The question here concerns TiMoSe4 (Pmma): for what pressure is its lattice parameter a equal to 12.2973 Å, within 0.0200 Å? I address it with PBE+D3(BJ), as implemented in VASP. The available data are limited to the settings 0, 1, 2 and 3 GPa.

I started the search at 0 GPa, where the value comes out as 12.4219 Å. It is known that pressure usually shortens the lattice parameters. With the current value too high, this points me towards 2 GPa, where the result is 12.1871 Å. From the last two runs, a linear estimate puts the target at roughly 1.1 GPa. At 1 GPa, the nearest available setting, the result is 12.2928 Å. This meets the target of 12.2973 Å within the tolerance, which concludes the search.